Our target is a density of 10.8 g/cm³ for InCu3PdBi (P-6m2), within 0.1 g/cm³. We vary the pressure and calculate each setting with r2SCAN in VASP. The answer has to come from a fixed set of settings, because runs are possible only at 0, 2, 4 and 8 GPa.

The first run, at 4 GPa, gives 10.5 g/cm³.

The value so far is too low. Since pressure raises the density, we move to 8 GPa, which gives 10.8 g/cm³.

This result meets the target within the tolerance, and the search ends.